**Selection of a crystal with a target band gap from films with (11-20) faces that contain selenium**

Calculations with PBEsol in VASP 6.6.1 are used to identify which of 12 films with (11-20) faces that contain selenium has a band gap of 1.6 eV, within 0.1 eV. The candidates are treated one at a time.

The mean nearest-neighbour distance of each candidate is known from earlier calculations and is listed below.

```
candidate          crystal structure   film  mean nearest-neighbour distance (Å)
Cd5SeS4(11-20)                   R3m  4.2 Å                               2.4622
MgZn3Se2S2(11-20)               P3m1  5.9 Å                               2.3388
ZnCdTeSe(11-20)                 P3m1  8.5 Å                               2.5217
Cr3Te2Se(11-20)                P-6m2  3.8 Å                               2.5896
MgZn2Se3(11-20)                 P3m1  8.1 Å                               2.4201
Be4CdSe2S3(11-20)                R3m  7.2 Å                               2.1128
SnPb4Se3S2(11-20)               R-3m  4.2 Å                               2.7189
Zn5TeSe2S2(11-20)                R3m  4.0 Å                               2.3238
Pb2SeS(11-20)                   P3m1  7.6 Å                               2.7265
Bi2TeSe(11-20)                  R-3m  9.4 Å                               2.8916
Cd3Se2S(11-20)                 P-3m1  5.9 Å                               2.7135
YInTeSe(11-20)                   R3m  8.4 Å                               2.8617
```

Earlier results for films with (11-20) faces that contain selenium show that those with a larger mean nearest-neighbour distance mostly have a smaller band gap. This guides the choice of candidates.

1. The first candidate is Cr3Te2Se(11-20), whose band gap comes out as 0.0 eV.
2. As the value falls short of the target, the next candidate is chosen with a smaller mean nearest-neighbour distance. This is Zn5TeSe2S2(11-20) (2.3238 Å), which yields 2.7 eV.
3. A straight line through the last two results puts the target at a mean nearest-neighbour distance of about 2.4321 Å. Of the remaining candidates, MgZn2Se3(11-20) comes nearest (2.4201 Å), and it gives 2.1 eV.
4. A straight line through the last two results puts the target at a mean nearest-neighbour distance of about 2.5004 Å. ZnCdTeSe(11-20) comes nearest among those left, at 2.5217 Å. It gives 1.6 eV.

The search is complete, since this crystal meets the target, 1.6 eV.